## A target surface energy among films with (11-20) faces

We search 10 films with (11-20) faces for a surface energy of 2.9 J/m², within 0.1 J/m², calculating one candidate after another with PBEsol in VASP 6.6.1.

Earlier calculations provide the mean nearest-neighbour distance for every candidate, listed in the following table.

\begin{tabular}{lrrr}
\hline
candidate & crystal structure & film & mean nearest-neighbour distance (Å) \\
\hline
CoPt(11-20) & WC type & 9.4 Å & 2.4802 \\
B3SbAs2(11-20) & P3m1 & 3.5 Å & 2.0123 \\
Co2Cu(11-20) & CdI2 type & 4.9 Å & 2.3490 \\
Ti2N(11-20) & R-3m & 4.5 Å & 1.9569 \\
NbB2(11-20) & P6/mmm & 7.7 Å & 1.9705 \\
Sn2TeSe(11-20) & R-3m & 8.7 Å & 2.8229 \\
BeSiP2(11-20) & R3m & 10.8 Å & 2.1491 \\
AlGa2In2As5(11-20) & R3m & 6.2 Å & 2.4998 \\
In5Sb3AsP(11-20) & R3m & 4.5 Å & 2.6429 \\
TaWN2(11-20) & P3m1 & 9.1 Å & 1.9996 \\
\hline
\end{tabular}

Earlier results for films with (11-20) faces show that those with a larger mean nearest-neighbour distance mostly have a lower surface energy. We use this to choose the next candidate.

1. The first calculation, for Sn2TeSe(11-20), gives a surface energy of 0.3 J/m².
2. Below the target, so a smaller mean nearest-neighbour distance is next: B3SbAs2(11-20) with 2.0123 Å. Result: 1.1 J/m².
3. Too low. We move to a smaller mean nearest-neighbour distance and take Ti2N(11-20), with 1.9569 Å, which gives 2.9 J/m².

The search stops with this crystal, since it is the one we were looking for.